# Strain along [100] under uniaxial stress required for a target transverse strain in Co3Ni4Cu (P4mm)

Calculations with PET-OMat-S, carried out in UPET, were used to determine the strain along [100] under uniaxial stress at which the transverse strain of Co3Ni4Cu (P4mm) equals −0.27 % within 0.06 %. The search is restricted to the computed settings, namely -2, -1, +1 and +2 %.

Starting at −2 %, the value obtained is 0.57 %. As a crystal that is stretched in one direction usually shrinks across it, and the value obtained so far was too high, the search continued with −1 %. The result was 0.29 %. A straight line through the last two runs reaches the target at about +1.0 %. The nearest available setting is +1 %, which gives −0.29 %. This is within the tolerance, and the search ends here.